## Search among crystals that contain lithium by band gap

Calculations with r2SCAN+rVV10 in VASP are made, candidate by candidate, to find which of 9 crystals that contain lithium reaches a band gap of 4.7 eV within 0.2 eV. Structural relaxation had been carried out separately, with r2SCAN, prior to these calculations. The table below lists the known mean atomic mass of each candidate.

```
candidate        structure  mean atomic mass (u)
LiCdAuSn             F-43m                 108.8
Li4SeSO8               P-1                  19.1
LiMgAuSn             F-43m                  86.7
Cs2LiLuCl6            R-3m                  66.0
Cs3RbLi2In2Br12        R3m                  84.3
Li8Se3SO16              P1                  20.7
Li2AlGaO4               Pc                  21.8
Li2TiWO6            P4/mmm                  34.2
LiNi2Si            Heusler                  38.1
```

Earlier results for crystals that contain lithium show that those with a higher mean atomic mass mostly have a smaller band gap. For crystals that contain lithium, this is used to guide the choice.

The band gap of Li2TiWO6, taken first, comes out as 0.6 eV.

With the result too low, Li8Se3SO16 is calculated next, as its mean atomic mass of 20.7 u is lower. The value obtained is 5.0 eV.

The last two results, joined by a straight line, point to a mean atomic mass of about 21.6 u. The candidate Li2AlGaO4, with 21.8 u, lies closest and gives 4.8 eV.

The crystal sought is thereby found, and no further candidates are examined.